We look for the biaxial strain in the (001) plane that brings the mean nearest-neighbour distance of InCuAgIr (Pmmm) to 2.7139 Å, within 0.0040 Å, using r2SCAN calculations in GPAW. Only the settings -2.25, -1.5, -0.75 and 0 % are available for runs.

The first run, at −1.5 %, gives 2.7027 Å. −0.75 % is chosen next, because the value is too low and stretching a crystal usually moves its atoms apart. It gives 2.7233 Å. Result: no setting qualifies. The neighbours −1.5 % and −0.75 % bracket 2.7139 Å without reaching the tolerance. −0.75 % is nearer, with 2.7233 Å. On a straight line between them, 2.7139 Å is reached at about −1.09 %.